### Finding a crystal with a given Young's modulus among crystals that contain phosphorus

This study searches among 16 crystals that contain phosphorus for one with a Young's modulus of 313.11 GPa, to within 10.00 GPa, calculating candidates one by one with GFN1-xTB in tblite 0.8.0.

The table below gives the volume per atom of each candidate, taken from earlier calculations.

| candidate | volume per atom (Å³) |
|---|---|
| Ga2In3P5 (Imm2) | 24.449 |
| Al2Ga3InP6 (Cm) | 22.564 |
| AlGa7As6P2 (Cm) | 23.326 |
| Al2AsP (Pm) | 21.442 |
| GaIn2AsP2 (P3m1) | 25.078 |
| AlIn2As2P5 (R3m) | 21.964 |
| Ga3In2P5 (C2) | 23.630 |
| Sc2Al6Ga3InP12 (P1) | 21.728 |
| Ga5InAs3P3 (Pm) | 23.442 |
| Al2AsP (Pmmm) | 16.819 |
| B4AsP3 (R3m) | 12.236 |
| In6SbAsP4 (C2) | 27.823 |
| B5As2P3 (R3m) | 12.402 |
| Al8As4P3N (R3m) | 20.268 |
| Al4AsP3 (Pm-3m) | 16.954 |
| InP (NiAs type) | 20.587 |

Earlier results for crystals that contain phosphorus show that those with a larger volume per atom mostly have a lower Young's modulus. This trend guides the choice of the next candidate. Starting with Al4AsP3, we obtain 107.76 GPa. As the result falls short of the target, we turn to a crystal with a smaller volume per atom, namely B4AsP3 (12.236 Å³), which yields 314.10 GPa. This crystal is therefore the one that was looked for, and the search ends here.